# Worked example: the biaxial strain in the (001) plane at which GeO2 (rutile) reaches a given minimum direct gap

At what biaxial strain in the (001) plane does the minimum direct gap of GeO2 (rutile) reach 1.03 eV, to within 0.01 eV? We answer this with calculations using LDA in ABINIT 10.8.3. Before these calculations were made, each structure was relaxed using PBE. Only the settings 0, +0.75, +1.5 and +2.25 % can be computed. Intermediate values are not available.

Starting at +0.75 %, the result is 1.06 eV. The value is above the target. One run alone does not show the direction to move in, so we try +1.5 % next and obtain 1.01 eV. The neighbouring settings +0.75 % and +1.5 % give results on either side of the target of 1.03 eV, and neither is within the tolerance. Of the two, +1.5 % comes closer, with 1.01 eV. If the result varied linearly between them, the target would be reached at about +1.20 %.